We seek the biaxial strain in the (001) plane at which CoNiIrSi6 (I4mm) has a density of 6.40 g/cm³, within 0.01 g/cm³. The answer comes from PBE calculations in VASP. The calculations can be done at -3, -1.5, 0, +1.5 and +3 % only.

At +1.5 %, the first run yields 6.28 g/cm³. A value that is too low calls for a change of setting. Since stretching a crystal usually lowers its density, the change went toward 0 %. This gave 6.35 g/cm³. By a linear estimate from the last two runs, the target lies near -1.1 %. The closest setting is -1.5 %. Its result is 6.41 g/cm³. The result lies within the tolerance. No further runs are needed.